The question now is which of 12 crystals that contain oxygen has a maximum zone-centre phonon frequency without LO shift of 390.4 cm⁻¹, to within 30.0 cm⁻¹. I calculate the maximum zone-centre phonon frequency without LO shift with rev-vdW-DF2 in VASP, one candidate at a time.

I already know the mean atomic mass of all candidates. Here it is:

<table>
<tr><th>candidate</th><th>mean atomic mass (u)</th></tr>
<tr><td>ZnSnO3 (R3m)</td><td>46.42</td></tr>
<tr><td>GeO2 (rutile)</td><td>34.88</td></tr>
<tr><td>PbO (P4/nmm)</td><td>111.60</td></tr>
<tr><td>BiBrO (P4/nmm)</td><td>101.63</td></tr>
<tr><td>LiAsO2 (P4mm)</td><td>28.46</td></tr>
<tr><td>TiSO (P3m1)</td><td>31.98</td></tr>
<tr><td>NaPO3 (R3m)</td><td>20.39</td></tr>
<tr><td>CoO2 (CdI2 type)</td><td>30.31</td></tr>
<tr><td>WSO (P-6m2)</td><td>77.30</td></tr>
<tr><td>SnO (Pmn2_1)</td><td>67.35</td></tr>
<tr><td>MgSnO2 (P4mm)</td><td>43.75</td></tr>
<tr><td>Cd3H4O5 (P-3m1)</td><td>35.10</td></tr>
</table>

For crystals that contain oxygen, I know from earlier results that the maximum zone-centre phonon frequency without LO shift mostly falls as the mean atomic mass rises. Where I need a lower maximum zone-centre phonon frequency without LO shift, I pick a candidate whose mean atomic mass is higher.

1. To begin, I calculate SnO and obtain a maximum zone-centre phonon frequency without LO shift of 473.2 cm⁻¹.
2. Since the value lies above the target, I choose a crystal with a higher mean atomic mass. This is WSO (77.30 u), which gives 675.5 cm⁻¹.
3. The result for WSO moved away from the target, against the rule of thumb, so the mean atomic mass is not all that matters. I carry on with the search. Since the value lies above the target, I choose a crystal with a higher mean atomic mass. This is BiBrO (101.63 u), which gives 450.0 cm⁻¹.
4. From a linear estimate based on the last two results, the target should lie near a mean atomic mass of 108.06 u. The closest remaining candidate is PbO (111.60 u). It gives 395.7 cm⁻¹.

The result for PbO is 395.7 cm⁻¹, which meets the target of 390.4 cm⁻¹ after four runs.